### Selecting one of the crystals that contain gallium by estimated Vickers hardness

The aim is to find which of 9 crystals that contain gallium has an estimated Vickers hardness of 9 GPa, to within 1 GPa. The estimated Vickers hardness is calculated for one candidate at a time with MACE-MPA-0 in MACE 0.3.16.

Earlier calculations give the following values of bulk modulus for the candidates.

```
candidate   structure  bulk modulus (GPa)
GaInSbAs         Pmm2               47.31
AlGaIn2Sb4        R3m               44.06
AlGa2SbAs2       P3m1               55.48
GaN          wurtzite              155.22
GaIn4Sb4P          Cm               44.77
GaAl3As4        P-43m               79.46
Ga4SbAsP2          Cm               63.00
Ga3In5N8          P-4              127.67
GaB3SbAs3        Pmm2               99.87
```

Previous results show a tendency, within crystals that contain gallium, for a higher bulk modulus to go with a higher estimated Vickers hardness. This informs the order in which candidates are examined. Starting with GaInSbAs gives an estimated Vickers hardness of 3 GPa. This is too low, so a crystal with a higher bulk modulus comes next: GaB3SbAs3, whose bulk modulus is 99.87 GPa. It gives 7 GPa. Drawing a straight line through the two latest results gives a bulk modulus of about 126.15 GPa. Ga3In5N8, with 127.67 GPa, is the nearest of those remaining and gives 9 GPa. This meets the target of 9 GPa to within tolerance, and the search among the crystals ends.